This search looks among 11 crystals that contain aluminium for a maximum zone-centre phonon frequency without LO shift of 249 cm⁻¹, within 20 cm⁻¹, calculating one candidate at a time with MACE-MPA-0 in MACE 0.3.16.

Each candidate's volume per atom, known from earlier calculations, is given in the following table.

| candidate | structure | volume per atom (Å³) |
|---|---|---|
| Al2CuPt3 | P4/mmm | 14.351 |
| ThAl2 | P6/mmm | 23.277 |
| Li2AlPd | F-43m | 14.146 |
| AlHO2 | Pmn2_1 | 7.295 |
| TaAlAgRu | F-43m | 15.810 |
| TiAl3Co2 | P-3m1 | 13.681 |
| AlGa7As6N2 | R3m | 20.390 |
| Ti4Al2CO | P-3m1 | 13.411 |
| Sc2AlInSe6 | R3 | 24.023 |
| ScTa2AlO8 | I-4 | 10.513 |
| BaAlGe | P-6m2 | 28.488 |

Earlier results for crystals that contain aluminium show that those with a larger volume per atom mostly have a lower maximum zone-centre phonon frequency without LO shift, and this guides the choice.

ThAl2 is the first candidate. Its maximum zone-centre phonon frequency without LO shift is 382 cm⁻¹. Too high. Next comes Sc2AlInSe6, whose volume per atom is larger at 24.023 Å³, and it gives 251 cm⁻¹. With the target of 249 cm⁻¹ met within the tolerance, this crystal is the one that was looked for.